Among 15 crystals that contain oxygen, a crystal with a minimum direct gap of 2.708 eV, within 0.200 eV, was sought. Candidates were calculated one after another using mBJ in VASP 6.6.1. Structural relaxation had been done earlier with PBEsol, and those structures were used as input. The table below gives the known mean atomic mass of each candidate.

| candidate | mean atomic mass (u) |
|---|---|
| Sr2ZrSnO6 (I4/m) | 48.12 |
| Zn3TeO6 (R3) | 41.97 |
| YPO4 (I4_1/amd) | 30.65 |
| SrTi2PbO6 (Amm2) | 48.65 |
| LuBO3 (R-3c) | 46.76 |
| Na4GeO4 (P-1) | 25.40 |
| SiCO4 (Cmmm) | 17.35 |
| Hf2SnPbO6 (Amm2) | 77.89 |
| Zr2HfPb3O9 (Cmmm) | 75.10 |
| Ba2TiSnO6 (P4/mmm) | 53.72 |
| ScAgO2 (P6_3/mmc) | 46.21 |
| KLaHf2O6 (Fm-3m) | 63.10 |
| MgSe2O5 (C2/c) | 32.78 |
| ScAgPt3O8 (R3m) | 66.62 |
| NaPb2BiO6 (P4mm) | 74.24 |

Earlier results for crystals that contain oxygen showed that those with a higher mean atomic mass mostly had a smaller minimum direct gap. This guided the choice of candidates.

1. The search began with NaPb2BiO6, whose minimum direct gap came out as 2.049 eV.
2. Being too low, the value called for a crystal with a lower mean atomic mass. ScAgPt3O8, at 66.62 u, was chosen and gave 1.645 eV.
3. Contrary to the rule of thumb, ScAgPt3O8 moved the result away from the target. This showed that mean atomic mass alone did not decide the outcome, and the search went on. To bring the value up toward the target, Ba2TiSnO6 was taken next for its lower mean atomic mass of 53.72 u. The result was 3.010 eV.
4. A straight line through the last two results gave about 56.57 u for the mean atomic mass at the target. The candidate left closest to this was KLaHf2O6, at 63.10 u, and it gave 2.592 eV.

This crystal was within the tolerance of the target, and the search ended after four runs.